## Finding the share of Ge replaced by Ti that gives Ge2N2O (Cmc2_1) the wanted band gap

Calculations with the unnamed code at the r2SCAN level are employed to determine the share of Ge replaced by Ti at which the band gap of Ge2N2O (Cmc2_1) equals 3.0 eV within 0.1 eV. It should be kept in mind that the available settings are limited to 0, 25, 50, 75 and 100 %.

A calculation at 0 % provides the starting value of 3.4 eV. A value that is too high at the very end of the range leaves only the settings on one side to be tried, and the search accordingly moved to 50 %, where the result was 3.0 eV. Since this meets the target of 3.0 eV within the tolerance, the search ended here, having required two runs in all.